Which of 13 films with (11-20) faces that contain sulfur has an electron affinity of 3.7 eV, within 0.1 eV? To find out, the electron affinity is calculated with PBE in VASP for one candidate at a time. The table below lists the band gap of each candidate, as known from earlier calculations.

| candidate | crystal structure | film | band gap (eV) |
|---|---|---|---|
| KYS2(11-20) | R-3m | 8.1 Å | 2.5 |
| Zn4CdSeS4(11-20) | R3m | 7.9 Å | 2.0 |
| Cd2Hg2SeS3(11-20) | P3m1 | 8.5 Å | 1.2 |
| Al2CS(11-20) | R3m | 6.9 Å | 1.1 |
| Ga2S3(11-20) | R-3c | 12.4 Å | 1.3 |
| CdHg2Te2S(11-20) | P3m1 | 4.5 Å | 1.5 |
| NaLiAl2S4(11-20) | P3m1 | 3.8 Å | 3.1 |
| GaInS3(11-20) | R3c | 9.7 Å | 1.0 |
| Hf2SN2(11-20) | P6_3/mmc | 3.6 Å | 1.3 |
| LiNbS3(11-20) | R3c | 9.5 Å | 1.2 |
| CdHg2S3(11-20) | P3m1 | 6.3 Å | 1.1 |
| NaYbS2(11-20) | R-3m | 5.9 Å | 1.8 |
| Be3CdTe2S2(11-20) | R3m | 7.8 Å | 1.9 |

We know from earlier results that, within films with (11-20) faces that contain sulfur, a larger band gap usually comes with a smaller electron affinity, and we let this guide the choice.

The first candidate is Be3CdTe2S2(11-20). Its electron affinity is 3.5 eV. The result lies below the target, and we therefore turn to a crystal with a smaller band gap: NaYbS2(11-20), whose band gap is 1.8 eV. It gives 2.8 eV. For NaYbS2(11-20) the value has moved the wrong way, although the band gap suggested otherwise. This is a reminder that the band gap is only a rough guide, and the search continues. We are below the target, so a crystal with a smaller band gap comes next. For Cd2Hg2SeS3(11-20), with 1.2 eV, the value is 4.6 eV. From a straight line through the two latest results, the target should be near a band gap of 1.5 eV. The nearest candidate left is CdHg2Te2S(11-20), at 1.5 eV, with a result of 3.8 eV. With this value inside the tolerance, the search is complete after four runs, and this crystal is the one sought.